Which of 15 crystals of three elements has a density of 6.553 g/cm³, within 0.300 g/cm³? Candidates are calculated one by one, using PET-OMat-S in UPET 0.3.1. The candidates and their known mean atomic masses are listed below.

| candidate | structure | mean atomic mass (u) |
|---|---|---|
| Zr3Nb2Al | R32 | 81.08 |
| Zn3CdS4 | P3m1 | 54.60 |
| ZrHf2Ga | Pmm2 | 129.48 |
| Cr2CuS4 | spinel | 42.25 |
| Al3BP4 | P-43m | 26.96 |
| TiNbCo4 | P4_122 | 62.75 |
| K8SeS3 | Pm-3m | 40.66 |
| AlInBi2 | R-3m | 139.94 |
| Ni2HgSe3 | P-3m1 | 92.48 |
| TaSbO5 | Pm | 54.67 |
| ZrVNi4 | C2/m | 62.82 |
| Nb2GaC | P6_3/mmc | 66.89 |
| LaFeO3 | P-3m1 | 48.55 |
| NiCu5Sn2 | Amm2 | 76.73 |
| Hg3TeS2 | P3m1 | 132.25 |

Among crystals of three elements, a higher mean atomic mass has generally gone with a higher density in earlier results, and the search is steered accordingly.

Starting with K8SeS3, the density comes out at 1.890 g/cm³.

The value falls short of the target. We therefore moved to Ni2HgSe3, whose mean atomic mass is higher at 92.48 u, and obtained 7.752 g/cm³.

From the last two results, a linear estimate puts the target at a mean atomic mass of roughly 81.88 u. Among those left, Zr3Nb2Al is nearest with 81.08 u. It yielded 6.605 g/cm³.

That identifies the crystal sought. The search is complete after three runs.